Task: find the strain along [0001] under uniaxial stress at which the mean nearest-neighbour distance of GaIn3Sb4 (R3m) reaches 2.818 Å, within 0.001 Å. We answer this with PBE calculations in VASP. The available settings are 0, +0.75, +1.5 and +2.25 %. No other values can be used.

The search starts at 0 %, with a result of 2.810 Å. The value so far is too low. Since stretching a crystal usually moves its atoms apart, we move to +0.75 %. It gives 2.814 Å. From the last two runs, a straight line points to about +1.50 %. We use +1.5 %, the nearest available setting. The result is 2.818 Å. The result is within the tolerance. The search is done.

The following table gives each run from the steps above, in the order they were made.

| strain (%) | mean nearest-neighbour distance (Å) |
|---|---|
| 0 | 2.810 |
| 0.75 | 2.814 |
| 1.5 | 2.818 |